## Finding the biaxial strain in the (0001) plane at which AlGaSbAs (R3m) reaches a target density

Which biaxial strain in the (0001) plane gives AlGaSbAs (R3m) a density of 4.43 g/cm³? We accept results within 0.01 g/cm³. The calculations use CP2K 2026.2 with PBE. We can only run the calculation at -0.8, 0, +0.8 and +1.6 %. No other settings are available.

We start at 0 %. The result is 4.48 g/cm³. With the value too high, and knowing that stretching a crystal usually lowers its density, we choose +0.8 %. This run gives 4.43 g/cm³. It is within the tolerance. So two runs were enough to reach the target.